The task is to find, among 11 crystals of space group P4/mmm that contain arsenic, one with a density of 4.89 g/cm³, give or take 0.20 g/cm³. Candidates are calculated one by one with PBE in VASP. What we do know beforehand is the mean atomic mass of every candidate, as follows.

```
candidate	mean atomic mass (u)
SrCo2AsP	62.3
La2AsN	91.7
Hg4As2S	140.6
CdPd5As	102.8
CsCu4As3	76.5
Rb6BiAs	99.6
LiZr2AsO6	36.0
Sn2AsP	85.8
Ca2CuAsO4	35.3
Sc2AlGaAs4	60.8
AlGeAsSe	63.4
```

Among crystals of space group P4/mmm that contain arsenic, a higher mean atomic mass has usually gone hand in hand with a higher density. That pattern steers the search.

Beginning with CdPd5As, we obtain a density of 10.28 g/cm³. The last result is too high. Going to a lower mean atomic mass means Ca2CuAsO4, with 35.3 u, and its result is 4.53 g/cm³. A straight line through the last two results puts the target at a mean atomic mass of about 39.5 u. The nearest of the remaining candidates is LiZr2AsO6, at 36.0 u, and it gives 4.34 g/cm³. Here the rule of thumb fails: the value for LiZr2AsO6 moves away from the target, so the mean atomic mass cannot be all that matters. The search carries on. Since the value is below the target, a crystal with a higher mean atomic mass comes next. Sc2AlGaAs4, whose mean atomic mass is 60.8 u, yields 4.95 g/cm³. At 4.95 g/cm³, Sc2AlGaAs4 is close enough to 4.89 g/cm³, so the search ends after four runs.